Finding the biaxial strain in the (110) plane at which TaNb2Ru2W (P4mm) reaches a target volume per atom

Question: at which biaxial strain in the (110) plane does the volume per atom of TaNb2Ru2W (P4mm) reach 16.045 Å³, within 0.020 Å³? Calculations with r2SCAN in VASP 6.6.1 answer it. Runs are possible only at -0.75, 0, +0.75 and +1.5 %.

The first run, at 0 %, gives 16.157 Å³. With the value too high, the search turns to -0.75 %, because stretching a crystal usually gives it more volume. The run gives 16.041 Å³. This lies within the tolerance, so the search ends after two runs. Between the runs, an interpolation puts exactly 16.045 Å³ at about -0.724 %.